We search 11 films that contain magnesium for a band gap of 2.204 eV within 0.090 eV. The band gap of each candidate is calculated separately with PBEsol in VASP 6.6.1. Previous calculations give the mean nearest-neighbour distance of all candidates. They are shown in the following table.

| candidate | crystal structure | film | mean nearest-neighbour distance (Å) |
|---|---|---|---|
| Mg2ZnHgSe4(010) | Cm | 4.2 Å | 2.448 |
| MgZn2CdTe4(010) | Cm | 4.4 Å | 2.609 |
| MgAg3(111) | – | 7 Å, Mg at the surface | 2.874 |
| Mg5In(10-10) | P-62m | 14.4 Å | 3.107 |
| MgZn3CdSe5(100) | Imm2 | 4.1 Å | 2.406 |
| Mg2Pb(111) | antifluorite | 8.0 Å | 2.902 |
| MgCd2Se3(100) | I-4m2 | 4.3 Å | 2.538 |
| Mg2ZnPd(110) | P4/mmm | 6.8 Å | 2.712 |
| KMgBi(100) | P4/nmm | 4.9 Å | 3.049 |
| Mg2Ag(001) | I4/mmm | 15.1 Å | 2.819 |
| MgWO4(110) | I4_1/amd | 7.1 Å | 1.832 |

Among films that contain magnesium, a larger mean nearest-neighbour distance mostly goes with a smaller band gap. This is known from earlier results. We use it to choose the next candidate. The search starts with Mg2ZnPd(110), which gives 0.000 eV. The result is below the target. A smaller mean nearest-neighbour distance is chosen next: MgZn3CdSe5(100), with 2.406 Å, which gives 2.181 eV. The crystal therefore meets the target. No further candidates were examined.